Which pressure gives Ni4SiGe (P-6m2) a change in volume per atom of −4.3 %, within 0.2 %? Runs with PBE in the unnamed code are carried out until this is settled. Only the settings 3, 6, 9 and 12 GPa can be used in the calculations.

The first run, at 6 GPa, gives −2.9 %. The result exceeds the target. With only one run, the direction is not yet known, so 9 GPa is tried next, giving −4.2 %. Since this is within the tolerance, the search is complete.